Which of 11 crystals of space group R3m that contain oxygen has a formation energy of -2.763 eV/atom, within 0.090 eV/atom? We calculate the formation energy with r2SCAN in GPAW, one candidate at a time. The following table shows the volume per atom for all candidates, known from earlier calculations.

| candidate | volume per atom (Å³) |
|---|---|
| KNO3 | 14.993 |
| KNbO3 | 13.017 |
| NaNbO3 | 12.410 |
| CsClO3 | 19.562 |
| HgNO3 | 13.919 |
| NaAsCO | 29.811 |
| KPO3 | 16.693 |
| AlBiO3 | 11.320 |
| AgPO3 | 13.904 |
| ScAlO3 | 10.174 |
| SrZrO2 | 19.114 |

Among crystals of space group R3m that contain oxygen, earlier results show the formation energy mostly rising with the volume per atom: a larger volume per atom usually means a higher formation energy. This guides the search.

1. First we calculate CsClO3 and obtain -0.790 eV/atom.
2. We need a lower result, which points to a smaller volume per atom. ScAlO3, with 10.174 Å³, gives -3.525 eV/atom.
3. From a linear estimate based on the last two runs, the target should lie at a volume per atom near 12.790 Å³. The closest candidate left is KNbO3, with 13.017 Å³. Its result is -2.808 eV/atom.

This lies within the tolerance of the target, so we have found our crystal.